**Screening crystals of four elements for a wanted minimum direct gap**

Among 14 crystals of four elements, the goal is a minimum direct gap of 4.930 eV, within 0.100 eV. Candidates are calculated individually with PBE0@PBE using GPAW. All structures used here come from an earlier relaxation with PBE+D3(BJ).

The table below lists the mean atomic mass of each candidate, which is known in advance.

```
candidate   structure  mean atomic mass (u)
W2Mo2SeS7          Pm                  71.9
LuAgH2F2          R3m                  53.8
RbNaI2O8          R3m                  40.9
InBAsN          P-6m2                  53.6
Ag4I2BrCl        I4mm                 100.1
AlGa2B3N6        Amm2                  23.6
LiBiNF            R3m                  62.2
Ga3InSe2S2       P3m1                  68.3
AgAuICl          Pmm2                 116.8
GaB3P2N2         Imm2                  24.0
CaMgPBr           R3m                  43.8
Sb2S2IBr       Pmn2_1                  85.7
SrPbAsI          Pmm2                 124.2
AgBiH4O4         P2/m                  38.5
```

Earlier results show that, for crystals of four elements, those with a higher mean atomic mass mostly have a smaller minimum direct gap. The choice of candidates follows this.

Starting with AgAuICl, the calculated minimum direct gap is 1.713 eV. Since the result is too low, I moved to a crystal with a lower mean atomic mass, namely GaB3P2N2 (24.0 u), which gives 3.312 eV. The value is below the target. A crystal with a lower mean atomic mass is needed, so I took AlGa2B3N6 (mean atomic mass of 23.6 u), and it gives 4.931 eV. So this is the one, and the search ends after three runs.